This search seeks the strain along [0001] under uniaxial stress for which the density of TaVN2 (P3m1) equals 9.53 g/cm³ within 0.01 g/cm³. All runs are r2SCAN calculations in VASP. Only the settings -3, -2, -1 and 0 % are available for calculation.

A first calculation at 0 % gives 9.47 g/cm³. The last result was too low. The relevant physical fact is that stretching a crystal usually lowers its density. Accordingly, -1 % was chosen next. This run gave 9.53 g/cm³. The target is met within the tolerance. The search ends with this run.